# Selection of crystals that contain zirconium by elastic constant C44

To find which of 14 crystals that contain zirconium came to an elastic constant C44 of 196 GPa, within 7 GPa, candidates were calculated singly in UPET with PET-OMAD-S.

The following table lists the formation energy of every candidate, as obtained in earlier calculations.

| candidate | structure | formation energy (eV/atom) |
|---|---|---|
| Zr2Al3Tl3 | P-4m2 | -0.132 |
| Zr4AlSn | P-6m2 | -0.456 |
| Zr2Hf3N5 | R-3m | -1.962 |
| Zr2Ti2CN3 | R3m | -1.687 |
| ZrNbSiC | R3m | -0.680 |
| ZrSiGeC | R3m | -0.014 |
| Zr3Al | Pm-3n | -0.261 |
| Zr3HfC3N | R3m | -1.254 |
| ZrSiGeC | P3m1 | -0.108 |
| ZrHf2C3 | P-3m1 | -0.984 |
| ZrPdSn | half-Heusler | -0.834 |
| Zr3WN4 | P-6m2 | -1.498 |
| Zr3Hf4N7 | R-3m | -1.964 |
| ZrAlCu2 | Heusler | -0.375 |

Among crystals that contain zirconium, a higher formation energy had mostly gone with a lower elastic constant C44 in earlier results. The choice was guided by this.

The first candidate was Zr4AlSn, whose elastic constant C44 came out as 46 GPa. The result was too low, so a crystal with a lower formation energy was taken next: Zr2Hf3N5, whose formation energy is -1.962 eV/atom. It gave 196 GPa. This crystal matched the target of 196 GPa, and the search was ended after two runs.